Calculations with MACE-MPA-0, performed in MACE, are used to determine the pressure at which the mean nearest-neighbour distance of TiNbO4 (I-4m2) equals 1.9863 Å to within 0.0010 Å. Calculations are available only at the following settings: 0, 2.5, 5 and 7.5 GPa.

The first run, at 0 GPa, gives 2.0122 Å. The result up to this point is too high. Given that pressure usually brings the atoms closer together, the setting 2.5 GPa is examined next. It gives 2.0018 Å. The last step brought the value closer but fell short, so the setting is advanced to 5 GPa. The result is 1.9934 Å. The last two results, joined by a straight line, point to about 7.1 GPa. Calculation at the nearest available setting, 7.5 GPa, returns 1.9861 Å. This value satisfies the tolerance, and the search therefore ends.